We ask at which strain along [110] under uniaxial stress the minimum direct gap of SiGe (I-4m2) reaches 0.28 eV, within 0.01 eV, and answer this with PBEsol calculations in GPAW. Calculations are available only at the following settings: 0, +1, +2 and +3 %.

A first calculation at +1 % gives a value of 0.40 eV. Being above the target, this result calls for a second run to fix the direction. At 0 %, the value is 0.46 eV. Fitting a straight line to the last two results gives an estimate of about +3.0 %. The nearest available choice is +3 %, where the calculation returns 0.28 eV. With the result now inside the tolerance, the search ends. It required three runs in all.